At which pressure does the lattice parameter b of Pd8SiGe3 (Pmm2) reach 5.537 Å, within 0.010 Å? We answer this with MACE-MPA-0 calculations in MACE. The calculations are limited to a fixed set of settings, namely 0, 4, 8 and 16 GPa.

The first run, at 0 GPa, gives 5.660 Å.

It is well established that pressure usually shortens the lattice parameters. With the current value too high, the sensible next choice is 8 GPa, and it yields 5.535 Å. That is within the tolerance, so the search stops here.